Pressure required for a given density of ZrN (rock salt)

Question: at which pressure does the density of ZrN (rock salt) reach 7.526 g/cm³, within 0.010 g/cm³? Calculations with PBEsol in VASP 6.6.1 are used to answer it. For this search, runs are limited to 0, 2.5, 5 and 10 GPa.

Starting point: 0 GPa, with a result of 7.399 g/cm³. So far the result is too low. It is known that pressure raises the density. The next setting is therefore 2.5 GPa, and it yields 7.466 g/cm³. By a linear estimate through the last two points, the target lies at about 4.7 GPa. The next run uses 5 GPa and yields 7.532 g/cm³. With this result inside the tolerance of the target, the search is complete.